## Screening crystals that contain aluminium for a target longitudinal speed of sound

This search covers 14 crystals that contain aluminium and targets a longitudinal speed of sound of 7.93 km/s within 0.20 km/s. The longitudinal speed of sound is calculated for each candidate in turn, with SevenNet-l3i5 in SevenNet 0.13.0. From earlier calculations, the candidates have the following values of mean nearest-neighbour distance.

| candidate | structure | mean nearest-neighbour distance (Å) |
|---|---|---|
| Al2Pt9Ge | P-3m1 | 2.76 |
| CsAlSiO4 | Pnc2 | 1.84 |
| ZrHfAlN3 | P3m1 | 2.15 |
| YScAl4 | Pmma | 2.87 |
| ScAlCdTe4 | I-4 | 2.71 |
| YAlSi2O7 | C2 | 1.71 |
| Li2Al3AgO6 | C2/m | 2.00 |
| Zn2Al2GaInO8 | C2/m | 1.97 |
| ScAlGaInO6 | R3 | 1.97 |
| SrZnAlSi2 | P3m1 | 2.65 |
| AlGaInN3 | I4mm | 2.03 |
| ScAl2Ga2N5 | R3m | 1.95 |
| Al2AsP | R3m | 2.40 |
| AlGaIn2Se6 | R3 | 2.61 |

For crystals that contain aluminium, earlier results suggest that the longitudinal speed of sound is mostly lower where the mean nearest-neighbour distance is larger, and the search follows this trend.

ScAlGaInO6 comes first, and its longitudinal speed of sound is 7.40 km/s.

The result is below the target. Next is CsAlSiO4, with a smaller mean nearest-neighbour distance of 1.84 Å, giving 5.24 km/s.

The result for CsAlSiO4 moved away from the target, against the rule of thumb, so the mean nearest-neighbour distance is not all that counts. We continue the search. Since the value falls short, we try YAlSi2O7, whose mean nearest-neighbour distance is smaller at 1.71 Å. It gives 8.04 km/s.

This crystal is the one we were looking for, and the search ends here after three runs.